Which of 16 crystals of three elements has a minimum direct gap of 3.6 eV, within 0.1 eV? We calculate minimum direct gap for one candidate at a time, at the PBEsol level with Quantum ESPRESSO. As a starting point, the table below gives the formation energy of each candidate from earlier calculations.

```
candidate  structure  formation energy (eV/atom)
Mg2Cd3O5       I-4m2                     -1.6411
Sn2OF5          C2/m                     -2.3051
ZnCd2S3         P3m1                     -0.6654
Hf2N2O          C2/m                     -2.3252
HfSnO4      I4_1/amd                     -2.4469
B4AsP3         I-42m                     -0.3312
NbAlO4          P2/c                     -2.8996
Y5AlN6         P-6m2                     -1.5585
InAu7O4         C2/m                      0.0343
Ga4As3P         Pmm2                     -0.3291
Zr2HfO6       I4/mmm                     -3.5345
Sc4GeO8         C2/m                     -3.1160
Al2GaSb3          Cc                     -0.1209
RbAgS         P4/nmm                     -0.6140
Sc5Al3N8       P-6m2                     -1.6371
Mg5Se4S         Immm                     -1.3007
```

The choice of candidates relies on a trend from earlier results for crystals of three elements: a higher formation energy mostly goes with a smaller minimum direct gap. Starting with Sc5Al3N8 yields 2.0 eV. Next is Sc4GeO8, whose formation energy of -3.1160 eV/atom is lower. Its result is 3.6 eV. Matching the target of 3.6 eV, this crystal is the one sought, found after two runs.